### A search among crystals that contain aluminium for a wanted value of elastic constant C12

Among 12 crystals that contain aluminium, I looked for one with an elastic constant C12 of 64.73 GPa (within 4.00 GPa), calculating candidates one by one with MACE-MPA-0+D3(BJ) in MACE 0.3.16. The mean nearest-neighbour distance of each candidate is known from earlier calculations and is listed below.

```
candidate            mean nearest-neighbour distance (Å)
LuYAl2O6 (P-3m1)                                   1.929
GaAlAs2 (P3m1)                                     2.457
Sc2Al2InN5 (I4/mmm)                                2.015
Al4GaInN6 (P3m1)                                   1.912
Al3GaO6 (R-3)                                      1.870
LuAl3O6 (R3)                                       1.901
LaYScAlO6 (R3)                                     2.012
AlGa2Sb3 (P3m1)                                    2.651
Al5SbAs4 (R3m)                                     2.465
Al4SbAs2P (P3m1)                                   2.438
AlAs (zinc blende)                                 2.454
ScAlInN3 (P3m1)                                    2.171
```

The choice of the next candidate is guided by earlier results for crystals that contain aluminium, in which a larger mean nearest-neighbour distance mostly coincided with a lower elastic constant C12.

For the first candidate, AlAs, the elastic constant C12 comes out as 76.88 GPa. Since the result is above the target, I chose a crystal with a larger mean nearest-neighbour distance, namely GaAlAs2 (2.457 Å), which gave 65.61 GPa. This crystal is accordingly the one that was being looked for, and no further candidates need to be examined.